At what biaxial strain in the (0001) plane does the density of Zr5Sn3Se (P6_3/mcm) come to 7.742 g/cm³, within 0.020 g/cm³? To answer this, we ran calculations with PBEsol in VASP at a sequence of settings. Only the settings -1.6, -0.8, 0, +0.8 and +1.6 % were available for runs, and no values between them have been computed.

At 0 %, the first calculation returned 7.829 g/cm³. The value obtained so far was too high, and since stretching a crystal usually lowers its density, the search moved to +1.6 %, which gave 7.653 g/cm³. The last two runs, joined by a straight line, point to about +0.79 %. At +0.8 %, the nearest setting we could use, the calculation gave 7.741 g/cm³. The result matches the target of 7.742 g/cm³ within the tolerance, and with three runs made the search was finished.